Using r2SCAN-L in VASP 6.6.1, we calculate the density of states near the Fermi level of 8 crystals of space group P-3m1 one by one until a value of 0.243 states/eV per atom, within 0.020 states/eV per atom, is found. Earlier calculations give the volume per atom for every candidate, as listed in the following table.

```
candidate	volume per atom (Å³)
Y3Mg2Sn	26.3
In3Cu2	19.7
Al3Cu2	14.6
Y3Mg2In	26.6
Ga3Cu2	15.3
Cu2Sn3	21.6
Y3Mg2Al	25.4
Y3Mg2Zn	25.4
```

Among crystals of space group P-3m1, a larger volume per atom mostly goes with a higher density of states near the Fermi level, according to earlier results. The search uses this trend. The first candidate is Y3Mg2Al, with a calculated density of states near the Fermi level of 0.918 states/eV per atom. Since the result exceeds the target, the next candidate has a smaller volume per atom. This is Ga3Cu2 (15.3 Å³), which gives 0.384 states/eV per atom. This is above the target, so a crystal with a smaller volume per atom is next: Al3Cu2, with 14.6 Å³. It gives 0.233 states/eV per atom. It is the crystal that was looked for, and the search ends here.